# Selection of a crystal from crystals that contain barium by its bulk modulus

Using PBEsol in VASP 6.6.1, we compute the bulk modulus of 13 crystals that contain barium one by one until a candidate reaches 99.4 GPa within 5.0 GPa.

Earlier calculations provide the mean nearest-neighbour distance of each candidate, listed in the following table.

| candidate | mean nearest-neighbour distance (Å) |
|---|---|
| Ba2ZrPdO6 (Fm-3m) | 2.1802 |
| BaHf2SnO6 (Pmm2) | 2.1512 |
| BaAg2Se2 (I4/mmm) | 2.8611 |
| BaCaC2O6 (R-3m) | 1.5598 |
| BaSiO3 (Amm2) | 1.8635 |
| BaSnO3 (R-3) | 2.1846 |
| BaAuSb (P6_3/mmc) | 3.0200 |
| BaH2 (Pnma) | 2.6389 |
| BaAuP (P6_3/mmc) | 2.8039 |
| Ba4SO3 (Pm-3m) | 2.8851 |
| BaGa2 (P6/mmm) | 2.8769 |
| BaW2PbO8 (I-4) | 1.9410 |
| BaNaTa2O6 (P4/mmm) | 2.1730 |

The choice of candidates follows a trend seen in earlier results for crystals that contain barium. In these, a larger mean nearest-neighbour distance usually comes with a lower bulk modulus. BaHf2SnO6 comes first, with a calculated bulk modulus of 154.0 GPa. A larger mean nearest-neighbour distance should lower the result, so we calculate BaH2, with 2.6389 Å, and find 32.0 GPa. Since the result is too low, the next candidate has a smaller mean nearest-neighbour distance. BaNaTa2O6 (2.1730 Å) gives 200.7 GPa. The result lies above the target, which points to BaSnO3 with its larger mean nearest-neighbour distance of 2.1846 Å. It yields 100.8 GPa. The value matches the target of 99.4 GPa within the tolerance, so this crystal ends the search after four runs.